The formation energy is to be calculated with SevenNet-0 in SevenNet, one crystal at a time, until one of 11 crystals of space group Cm is found with a value of -1.7393 eV/atom, within 0.0900 eV/atom.

The following values of mean nearest-neighbour distance come from earlier calculations on the candidates.

| candidate | mean nearest-neighbour distance (Å) |
|---|---|
| AlIn3O6 | 2.02 |
| Au2HgSiTe3S | 2.47 |
| Ge11C | 2.33 |
| Mg5CdO6 | 2.05 |
| MnFeNi | 2.40 |
| NbW4Mo2 | 2.73 |
| Al3SbAs2 | 2.51 |
| TiSiN2O | 1.73 |
| Mg5CuO6 | 2.03 |
| Zr3GeO8 | 2.01 |
| AlGa5As6 | 2.49 |

In earlier results for crystals of space group Cm, those with a larger mean nearest-neighbour distance mostly also had a higher formation energy. This trend is used to decide which candidate to try next.

We start with Ge11C. Its formation energy comes out as 0.1900 eV/atom. Since the value is too high, the next crystal should have a smaller mean nearest-neighbour distance. The choice is TiSiN2O, at 1.73 Å, and it yields -1.7513 eV/atom. This value satisfies the tolerance, and the search among the crystals stops with this one.